The task: find, among 11 silver-doped crystals, one with a change in volume per atom of -1.1 %, to within 0.1 %. Each candidate is calculated separately with PBEsol in VASP 6.6.1.

Each candidate's distance to the site's neighbours has been calculated before. The values are listed below.

\begin{tabular}{lrrr}
\hline
candidate & crystal structure & defect & mean distance to neighbours (Å) \\
\hline
LiAl2Pd & Heusler & Ag-doped, cell of 32 atoms & 2.66 \\
CuP2 & P2\_1/c & Ag-doped, cell of 24 atoms & 2.49 \\
Zn2TeSe & P3m1 & Ag-doped, cell of 36 atoms & 2.63 \\
MgSiN2 & Pna2\_1 & Ag-doped, cell of 32 atoms & 2.23 \\
ZnPd6Pb & P4/mmm & Ag-doped, cell of 32 atoms & 2.79 \\
MgZn2O3 & P31m & Ag-doped, cell of 36 atoms & 2.20 \\
TaWMo2 & Heusler & Ag-doped, cell of 32 atoms & 2.79 \\
La4Pb3 & I-43d & Ag-doped, cell of 28 atoms & 3.37 \\
LaOs4As12 & Im-3 & Ag-doped, cell of 34 atoms & 2.57 \\
MgHfB4 & Pmmm & Ag-doped, cell of 24 atoms & 2.54 \\
CdSnP2 & R3m & Ag-doped, cell of 28 atoms & 2.41 \\
\hline
\end{tabular}

Earlier results for silver-doped crystals show that a larger distance to the site's neighbours mostly goes with a smaller change in volume per atom. This guides the choice. The search begins with Ag-doped CuP2, which gives 2.1 %. This is too high. So the next crystal should have a larger distance to the site's neighbours. We take Ag-doped La4Pb3, with distance to the site's neighbours 3.37 Å. It gives -1.2 %. This crystal meets the target of -1.1 %. The search ends after two runs.